Adjustment of biaxial strain in the (001) plane toward a set minimum optical phonon frequency for NbCo3 (Cu3Au type)

At which biaxial strain in the (001) plane does the minimum optical phonon frequency of NbCo3 (Cu3Au type) come to 187 cm⁻¹, within 1 cm⁻¹? This was answered with PET-OMAD-S calculations in UPET. Runs were possible only at -3, -2, -1 and 0 %.

At 0 %, the first run gave 201 cm⁻¹. Since the opening run sat at the edge of the available settings and came out too high, only one direction was left to search. -1 % followed and returned 197 cm⁻¹.

The last two results, joined by a straight line, pointed to about -3.5 %. The nearest setting was -3 %, which gave 183 cm⁻¹. A straight line through the last two runs reached the target at about -2.4 %. The nearest available setting, -2 %, gave 187 cm⁻¹. That met the target of 187 cm⁻¹ within the tolerance, which closed the search.